Candidates are calculated one after another until one has a lattice parameter a of 12.050 Å, within 0.090 Å. The pool holds 13 crystals of space group F-43m. The method is r2SCAN+D3(BJ)-ATM in the unnamed code. Already known for all candidates is the mean atomic mass. It appears in the table.

```
candidate   mean atomic mass (u)
Zn4SiSnO8                  38.31
Ga8Sb7P                    90.07
TiSiO4                     23.32
HfGeO4                     52.52
HfSnO4                     60.20
HfSiO4                     45.10
SnSiO4                     35.13
MgZnAl4O8                  23.26
Ag8S3O                     81.26
BaCaScTaO6                 49.93
BaNaTiBiO6                 51.32
Mg4SiSnO8                  26.57
ZrSiO4                     30.55
```

Among crystals of space group F-43m, a higher mean atomic mass mostly goes with a larger lattice parameter a. This rule comes from earlier results. It is used to pick the next candidate.

1. Candidate one is HfGeO4. The calculated value is 8.447 Å.
2. A result that is too low calls for a higher mean atomic mass. The candidate Ga8Sb7P has 90.07 u. It yields 12.049 Å.

This crystal meets the target of 12.050 Å. The search ends here.